Which of 9 crystals that contain gold has a minimum direct gap of 1.26 eV, to within 0.04 eV? To answer this, the minimum direct gap is calculated candidate by candidate with rev-vdW-DF2, using VASP.

The following table lists the mean nearest-neighbour distance of each candidate, as known from earlier calculations.

```
candidate	structure	mean nearest-neighbour distance (Å)
AuBr3	P2_1/c	2.462
Au2C2SN2O	Pm	1.457
Au2TeO3	Pma2	2.000
AuBiCl4	Cmmm	2.684
AuBr	P4_2/ncm	2.499
AuCl3	P2_1/c	2.301
MgAu2F12	P-4m2	1.963
AuC2N3	Cmcm	1.323
AuBiNF	P3m1	2.206
```

For crystals that contain gold, earlier results indicate that a larger mean nearest-neighbour distance mostly comes with a smaller minimum direct gap, so the next candidate is picked accordingly. The calculation for AuCl3, the first candidate, yields 1.12 eV. Since the result lies below the target, we turn to a crystal with a smaller mean nearest-neighbour distance, namely AuBiNF at 2.206 Å. It gives 0.82 eV. With AuBiNF the value moved in the wrong direction, so the mean nearest-neighbour distance alone does not decide the result. Nevertheless, the search is continued. To raise the value toward the target, a crystal with a smaller mean nearest-neighbour distance is chosen next: MgAu2F12, at 1.963 Å, which gives 1.26 eV. The crystal therefore matches the target within the tolerance and is the one the search was looking for.